The aim is to find the biaxial strain in the (0001) plane at which the band gap of CaMg2Sb2 (P-3m1) reaches 0.77 eV, within 0.01 eV. Calculations with WC in FLEUR answer this. The geometries used here come from an earlier relaxation with PBEsol. Each calculation must use one of the settings -1.5, -1, -0.5 and 0 %. Settings outside this list are not available.

The search begins at 0 %, which gives 0.71 eV.

The first run was made at an extreme setting. Its result was too low. This left only the settings on one side as candidates. The next choice was −0.5 %, which gave 0.77 eV. With this result, the target of 0.77 eV is met within the tolerance. The search is complete.